At which biaxial strain in the (110) plane does the maximum zone-centre phonon frequency without LO shift of InCuSe2 (I-42d) reach 205.34 cm⁻¹, within 0.40 cm⁻¹? Calculations with r2SCAN in the unnamed plane-wave code answer this. Runs can be made at 0, +0.8, +1.6 and +2.4 % only.

At 0 %, the first result is 210.63 cm⁻¹. A result that is too high at an extreme setting leaves settings on one side only. The search therefore continued with +1.6 %. This run gave 205.10 cm⁻¹. The result lies within the tolerance. No further runs were needed.